## A target Fermi velocity among crystals of three elements

Which of 14 crystals of three elements has a Fermi velocity of 6.545 ×10⁵ m/s, within 0.400 ×10⁵ m/s? We calculate Fermi velocity for one candidate at a time, at the r2SCAN level with VASP.

From earlier calculations, the mean nearest-neighbour distance of every candidate is already known and is given in the following table.

| candidate | structure | mean nearest-neighbour distance (Å) |
|---|---|---|
| Hg2TeS | R-3m | 2.8668 |
| TiVC | P3m1 | 2.0601 |
| Co2NiCu | Pmm2 | 2.4592 |
| TiWGe2 | Pmm2 | 2.6536 |
| FeCo2Pt | Heusler | 2.5416 |
| SrTaSe2 | P-6m2 | 2.7396 |
| CdAg2Au | Heusler | 2.8624 |
| InAg2Au | P4/mmm | 2.8996 |
| ScAlAu | half-Heusler | 2.7301 |
| HfWC2 | R-3m | 2.2233 |
| HfNbSi2 | R-3m | 2.5991 |
| NaTiO2 | R3m | 2.1299 |
| Lu2MgAl | Heusler | 3.1022 |
| CsNO | Amm2 | 1.8980 |

Among crystals of three elements, a larger mean nearest-neighbour distance has mostly gone with a higher Fermi velocity in earlier results. The choice of candidates follows this trend.

The first candidate, HfNbSi2, gives a Fermi velocity of 4.196 ×10⁵ m/s. A larger mean nearest-neighbour distance is needed, and CdAg2Au (2.8624 Å) is calculated next, returning 14.025 ×10⁵ m/s. From a straight line through the two latest points, the target lies near a mean nearest-neighbour distance of 2.6620 Å. We calculate TiWGe2, at 2.6536 Å, and obtain 6.198 ×10⁵ m/s. After three runs, TiWGe2 is found to give 6.198 ×10⁵ m/s, which meets the target.